**Finding the biaxial strain in the (001) plane that gave La2In8Ir (P4/mmm) a set mean nearest-neighbour distance**

Goal: a mean nearest-neighbour distance of 3.1222 Å (within 0.0020 Å) for La2In8Ir (P4/mmm), to be reached by adjusting the biaxial strain in the (001) plane. All runs used optB88-vdW in SIESTA 5.4.2. Settings available for the runs: 0, +1.2, +2.4 and +3.6 %. Nothing in between could be run.

Started at 0 %. Result: 3.1102 Å.

The value so far was too low. Since stretching a crystal usually moves its atoms apart, the next run used +1.2 %, on the side this pointed to, and gave 3.1232 Å. This result was close enough to the target of 3.1222 Å, within the tolerance, and the search was finished.